**Finding the pressure at which In3Au2Pd (R3m) reaches a given mean nearest-neighbour distance**

The question is at which pressure the mean nearest-neighbour distance of In3Au2Pd (R3m) reaches 2.67 Å, within 0.01 Å. I answered it with r2SCAN calculations in the unnamed plane-wave code. The setup allows runs at 0, 2, 4 and 8 GPa and at no other settings.

Run one, at 0 GPa: 2.73 Å. The value so far is too high. Since pressure usually brings the atoms closer together, the next run was 4 GPa, which gave 2.70 Å. A linear estimate through the last two runs gives about 8.0 GPa. 8 GPa is the nearest setting there, with 2.67 Å. The result is within the tolerance. The search is finished after three runs.